# Hunting for a particular band gap among crystals that contain lithium

Calculations with r2SCANh in VASP, made one candidate at a time, are used to find which of 17 crystals that contain lithium reaches a band gap of 3.55 eV, within 0.20 eV. Before any of these values were calculated, the structures were relaxed using PBE.

The mean atomic mass of each candidate is already known, and is listed below.

| candidate | structure | mean atomic mass (u) |
|---|---|---|
| Li2NbCo3O8 | R-3m | 29 |
| Li2TaNbO6 | R3 | 38 |
| LiCoO2 | R-3m | 24 |
| LiFeF4 | I4_1/amd | 23 |
| Li4AgCl5 | I4/mmm | 31 |
| Li4NbBi2SbO12 | Imm2 | 43 |
| NaLiCl2 | P4/mmm | 25 |
| Li2ClF | P4/mmm | 17 |
| LiCl | rock salt | 21 |
| Li2TiCu2S4 | I-42m | 35 |
| KLiTe2H2 | Pm | 51 |
| LiGaO2 | P6_3/mmc | 27 |
| LiNbO3 | R3c | 30 |
| K5LiSe3 | P-62m | 49 |
| SrLi4TeC | R3m | 36 |
| Li4TiS4 | I-42m | 23 |
| Li2BiSbO6 | Amm2 | 44 |

Among crystals that contain lithium, a higher mean atomic mass has usually gone together with a smaller band gap. That pattern steers the search.

1. The first candidate is LiCl, with a band gap of 7.85 eV.
2. The last result is too high. Going to a higher mean atomic mass means Li4NbBi2SbO12, with 43 u, and its result is 1.65 eV.
3. From the last two results, the linear estimate is a mean atomic mass of about 36 u. SrLi4TeC comes nearest among those not yet tried, with 36 u, and gives 0.57 eV.
4. Contrary to the rule of thumb, SrLi4TeC takes us further from the target, a reminder that the mean atomic mass is not the whole story. We carry on. Since the value is below the target, a crystal with a lower mean atomic mass comes next. LiFeF4, whose mean atomic mass is 23 u, yields 3.54 eV.

This is the crystal being sought, so the search ends here.